# Searching crystals of space group Pmn2_1 for a given minimum direct gap

Among 12 crystals of space group Pmn2_1, we look for one with a minimum direct gap of 1.87 eV, to within 0.10 eV. Each candidate is calculated in turn, with r2SCAN in the unnamed code. We start from known values. Earlier calculations give the following formation energies:

```
candidate  formation energy (eV/atom)
ScGaO3                         -2.716
ScInN2                         -0.971
TiZnCu2S4                      -0.921
SiGe2Sn                         0.052
Al2AsP                         -0.686
FeTeSe                         -0.158
ScInO3                         -2.648
ZrGeO4                         -2.673
FeTeS                          -0.209
TiGeO4                         -2.564
ZnAg2SiS4                      -0.620
CdSO4                          -1.540
```

Earlier results for crystals of space group Pmn2_1 show that those with a higher formation energy mostly have a smaller minimum direct gap. We use this to guide the choice.

Starting with TiGeO4, we get 2.10 eV. Above the target, so we choose CdSO4, whose formation energy of -1.540 eV/atom is higher, and obtain 4.31 eV. This goes against the rule of thumb: CdSO4 takes us further from the target. The formation energy is only part of the story, so we keep looking. Since the result is above the target, we pick SiGe2Sn, with a higher formation energy of 0.052 eV/atom. Result: 0.39 eV. The last two results, joined by a straight line, suggest a formation energy of about -0.549 eV/atom. Nearest among the rest is ZnAg2SiS4 with -0.620 eV/atom, and it comes out at 1.85 eV. That matches 1.87 eV within the tolerance, so this crystal is our answer.